Finding a crystal with a given ionisation energy among films with (110) faces

The aim is to find, among 15 films with (110) faces, one with an ionisation energy of 3.837 eV, within a tolerance of 0.100 eV. The calculations use PBE in GPAW and are done one candidate at a time.

The table below lists the band gap of each candidate, taken from earlier calculations.

| candidate | crystal structure | film | band gap (eV) |
|---|---|---|---|
| HgTe(110) | zinc blende | 14.1 Å | 0.31 |
| NaLiSiH6(110) | F-43m | 5.0 Å | 2.20 |
| KCl(110) | rock salt | 11.3 Å | 4.30 |
| SiSn(110) | zinc blende | 4.3 Å, H-capped | 1.89 |
| Na2BrF(110) | P4/mmm | 14.0 Å | 4.38 |
| MgZnO2(110) | P4/mmm | 10.7 Å | 1.22 |
| HfTiO4(110) | I4_1/amd | 4.8 Å | 3.11 |
| ScAuSn(110) | half-Heusler | 4.6 Å | 0.38 |
| LiCl(110) | rock salt | 14.3 Å | 5.17 |
| Si2Sn(110) | Imma | 7.7 Å, H-capped | 1.52 |
| LuAuSn(110) | half-Heusler | 4.7 Å | 0.27 |
| LiI(110) | rock salt | 10.6 Å | 3.60 |
| KTlI2(110) | P4/mmm | 9.2 Å | 2.34 |
| AlN(110) | zinc blende | 6.2 Å | 2.44 |
| NaFeF3(110) | Cmcm | 6.0 Å | 0.35 |

Earlier results for films with (110) faces show that those with a larger band gap mostly have a higher ionisation energy. This guides the choice of the next candidate.

1. The first candidate is LiCl(110), whose ionisation energy comes out at 6.760 eV.
2. The value is too high, which points to a smaller band gap. The next choice, ScAuSn(110) at 0.38 eV, yields 4.130 eV.
3. The result lies above the target, so the search moves to a smaller band gap. HgTe(110), at 0.31 eV, gives 4.847 eV.
4. Contrary to the rule of thumb, HgTe(110) takes us further from the target. The band gap clearly does not decide everything, and we carry on. Since the result exceeds the target, the next choice is LuAuSn(110), whose band gap of 0.27 eV is smaller. It yields 3.833 eV.

This crystal meets the target of 3.837 eV, and the search stops after four runs.